# Searching among crystals that contain mercury for a wanted Young's modulus

I tried to identify which of 13 crystals that contain mercury has a Young's modulus matching 53 GPa within 1 GPa. For this I ran PET-OMAD-S+D3(BJ) calculations in UPET, one candidate at a time. I started from earlier calculations of the formation energy, which I collected for all candidates in this table:

```
candidate	structure	formation energy (eV/atom)
Mg2Cd3Hg3S8	P222	-0.7077
ZnHgS2	P3m1	-0.5203
ZnCd2HgS4	P3m1	-0.5842
MgCdHgS3	P3m1	-0.7948
MgZnHgS3	P3m1	-0.8423
ZnHg2Te3	Imm2	-0.1283
ZnHgSe2	P3m1	-0.3366
Cd2Hg2Te3S	Pm	-0.2022
ZnCd3HgTe5	Cm	-0.2289
MgBeHgS3	P3m1	-0.8570
Zn3Cd2HgTe3Se3	P31m	-0.2970
Zn2CdHg2Te5	Imm2	-0.1867
ZnCdHgS3	Imm2	-0.5764
```

My choice was guided by a trend in earlier results for crystals that contain mercury: those with a higher formation energy mostly have a lower Young's modulus. The search started with ZnCd2HgS4, whose Young's modulus turned out to be 48 GPa. Because the result was too low, I looked for a lower formation energy and chose MgCdHgS3 at -0.7948 eV/atom. I got 40 GPa. Against my expectation, MgCdHgS3 moved the result away from the target. So other things besides the formation energy must play a role, and I carried on. Since the result was below the target, I moved to a lower formation energy and tried MgBeHgS3 (-0.8570 eV/atom), which gave 55 GPa. From a linear estimate based on the last two results, the target should lie near a formation energy of -0.8487 eV/atom. The closest remaining candidate was MgZnHgS3, at -0.8423 eV/atom, which gave 52 GPa. This crystal matches the target of 53 GPa within the tolerance, which ended my search.